Using r2SCAN in the unnamed code, we calculate the longitudinal speed of sound of 12 crystals of space group P4/mmm one after the other until one of them comes within 0.100 km/s of 4.064 km/s.

For every candidate we already know the mean atomic mass, as listed below.

<table>
<tr><th>candidate</th><th>mean atomic mass (u)</th></tr>
<tr><td>Sn3PbSe2S2</td><td>98</td></tr>
<tr><td>Ta3NbC4</td><td>85</td></tr>
<tr><td>BaSrBiCl</td><td>117</td></tr>
<tr><td>Sn3PbSeS3</td><td>92</td></tr>
<tr><td>Li5TiAs2N</td><td>27</td></tr>
<tr><td>Cd2SO</td><td>68</td></tr>
<tr><td>Ta3Ru2W</td><td>155</td></tr>
<tr><td>TiAl2Ag</td><td>52</td></tr>
<tr><td>W2SiC</td><td>102</td></tr>
<tr><td>BaSrPCl</td><td>73</td></tr>
<tr><td>Li5HfAs2N</td><td>42</td></tr>
<tr><td>Ta3GaRu2</td><td>136</td></tr>
</table>

In crystals of space group P4/mmm, as earlier results show, the longitudinal speed of sound mostly decreases as the mean atomic mass becomes higher. This served as our guide in the search.

We start with Cd2SO, which gives 4.876 km/s.

To bring the value down, we take Sn3PbSe2S2, which has a higher mean atomic mass (98 u). This gives 3.981 km/s.

This is the crystal we were looking for, so the search ends here.